### Target density for SrC2 (I4/mmm): search over strain along [110] under uniaxial stress

At which strain along [110] under uniaxial stress does the density of SrC2 (I4/mmm) reach 3.27 g/cm³, within 0.01 g/cm³? Calculations with PBE in the unnamed plane-wave code answer this. Only the settings -3, -1.5, 0, +1.5 and +3 % are available for runs.

The first run, at 0 %, gives 3.20 g/cm³. It is known that stretching a crystal usually lowers its density. As the value so far is too low, −3 % is chosen next and yields 3.27 g/cm³. With this result inside the tolerance, the search for 3.27 g/cm³ is complete.